**Picking one of the crystals with the rock-salt structure by its density of states near the Fermi level**

We look for a density of states near the Fermi level of 0.52 states/eV per atom, within 0.02 states/eV per atom, among 8 crystals with the rock-salt structure. The density of states near the Fermi level is calculated with LDA in FLEUR MaX-R8.1, one candidate at a time. The structures used here come from an earlier relaxation with r2SCAN+D3(BJ).

The mean atomic mass is already known for every candidate. Here it is:

| candidate | mean atomic mass (u) |
|---|---|
| BiI | 168 |
| CuS | 48 |
| GeC | 42 |
| HgCl | 118 |
| HgI | 164 |
| MoN | 55 |
| InS | 73 |
| HgF | 110 |

Earlier results give us a rule of thumb for crystals with the rock-salt structure. When the mean atomic mass is higher, the density of states near the Fermi level is mostly higher too. This guides which candidate we try.

1. First candidate: HgI. Its density of states near the Fermi level is 0.62 states/eV per atom.
2. Too high. The next candidate should have a lower mean atomic mass. We choose HgCl, whose mean atomic mass is 118 u, and get 0.58 states/eV per atom.
3. Using a straight line through the last two results, we aim for a mean atomic mass near 49 u. The best match left is CuS, at 48 u. It gives 0.51 states/eV per atom.

It meets the target within the tolerance. We have found our crystal.